Using GPAW 26.7.0 and LDA, a series of runs was performed on NiSb (NiAs type) to locate the strain along [0001] under uniaxial stress at which its Fermi velocity equals 6.75 ×10⁵ m/s within 0.03 ×10⁵ m/s. Calculations are available only at -3, -1.5, 0, +1.5 and +3 %.

The first run, at +1.5 %, gives 6.62 ×10⁵ m/s.

Being below the target, the first value does not by itself indicate how to proceed, so 0 % is tried next and gives 6.42 ×10⁵ m/s.

A linear estimate from the last two results places the target near +2.5 %, so the next run is made at +3 %, yielding 6.77 ×10⁵ m/s.

The tolerance is satisfied with this run, which concludes the search after three runs.